Picking out one of the crystals that contain lanthanum by its formation energy

Using SevenNet 0.13.0 with SevenNet-l3i5, I went through 10 crystals that contain lanthanum one at a time to find one with a formation energy of -3.14 eV/atom, within 0.06 eV/atom.

For reference, the mean atomic mass of each candidate, known beforehand:

```
candidate	structure	mean atomic mass (u)
La2TeSO2	Aem2	78.25
La3ScO6	Amm2	55.77
La2I2NCl	P-4m2	96.85
LaNbO4	I4_1/a	49.30
LaAl2BiO6	P-3m1	49.78
KLaZr2O6	P4/mmm	45.64
La2AlGaO6	P4/mmm	47.05
Ba2LaNbO6	Fm-3m	60.25
LaHo3N4	Pm-3m	86.22
La2SeSO	Pmn2_1	80.97
```

Guide for the choice: in earlier results for crystals that contain lanthanum, those with a higher mean atomic mass mostly also have a higher formation energy.

I started with La2SeSO, which gives a formation energy of -2.64 eV/atom. Too high. Going to a lower mean atomic mass, I picked Ba2LaNbO6 (60.25 u), which gives -2.96 eV/atom. A straight line through the last two results puts the target at a mean atomic mass of about 48.59 u. Among the remaining candidates, LaNbO4 comes nearest, at 49.30 u. It gives -3.10 eV/atom. This result fits, so this crystal is the answer and the search ends.